The task is to find, among 15 crystals that contain selenium, a crystal with a minimum direct gap of 1.487 eV, within 0.060 eV. Each candidate is calculated in turn with LDA in FLEUR MaX-R8.1. Structural relaxation was done in a separate step with r2SCAN, ahead of these calculations. For every candidate, the mean atomic mass is already known and listed here.

| candidate | structure | mean atomic mass (u) |
|---|---|---|
| NbCu3Se4 | I-42m | 74.9 |
| Pb3TeSeS | P3m1 | 143.4 |
| Zn2BeSeS2 | P3m1 | 47.1 |
| ZnAlPSe | R3m | 50.6 |
| Ba3GeSe4 | P4/mmm | 100.1 |
| Mg2Cd4Se3S3 | P3m1 | 69.3 |
| Cd3TeSeS | Imm2 | 96.0 |
| Zn2SeS | P3m1 | 60.4 |
| SrGa2Se4 | Cccm | 77.6 |
| Ge3Te2Se | P-3m1 | 92.0 |
| Zn2AlAgSe4 | I-42m | 72.7 |
| Mg2PbTe2Se | Imm2 | 98.3 |
| K2SeBr6 | Fm-3m | 70.7 |
| InPSe2S2 | C2 | 61.3 |
| Mg2TeSe | R3m | 63.8 |

For crystals that contain selenium, earlier results suggest a simple guide: a higher mean atomic mass usually comes with a smaller minimum direct gap.

We start with NbCu3Se4, whose minimum direct gap comes out as 0.339 eV. The value falls short, so we look for a lower mean atomic mass. Zn2BeSeS2 has 47.1 u and gives 1.778 eV. From a straight line through the last two points, the target should sit at a mean atomic mass of about 52.7 u. ZnAlPSe, at 50.6 u, is the closest one left and gives 1.821 eV. With ZnAlPSe, the result went the wrong way, so the mean atomic mass clearly is not the whole story. We keep searching. Since the result is above the target, we pick a crystal with a higher mean atomic mass, namely Mg2TeSe (63.8 u). It gives 1.544 eV. This is close enough, so the search ends with this crystal after four runs.